We are looking for an electron affinity of 4.64 eV, within 0.08 eV, among 11 single layers. The electron affinity is calculated for one crystal at a time, with SCAN in VASP. The structures used here were relaxed beforehand with r2SCAN+D3(BJ). We start from the band gap of the candidates, which earlier calculations provide:

```
candidate,band gap (eV)
CdMoTeO6,3.5
Sb2S2O,2.2
GeSn2Se6,0.6
ZnCdBr2Cl2,4.2
ZnI2,3.3
In2SeS,2.1
BiSb3Te3Se3,0.6
InSe,1.9
HfPt2S6,1.9
WS2,1.9
Zr2PtSnS8,1.3
```

Among single layers, a larger band gap has mostly gone with a smaller electron affinity in earlier results, which tells us where to look. We start with ZnI2, which gives 3.04 eV. Being below the target, the result points to a smaller band gap. For Zr2PtSnS8 (band gap 1.3 eV), the calculation gave 5.42 eV. Since the result exceeds the target, the next candidate has a larger band gap. This is Sb2S2O (2.2 eV), which gives 3.38 eV. Since the result is too low, HfPt2S6 comes next. Its band gap of 1.9 eV is smaller. The calculation gives 4.59 eV. That matches the target of 4.64 eV, so the search ends with this crystal.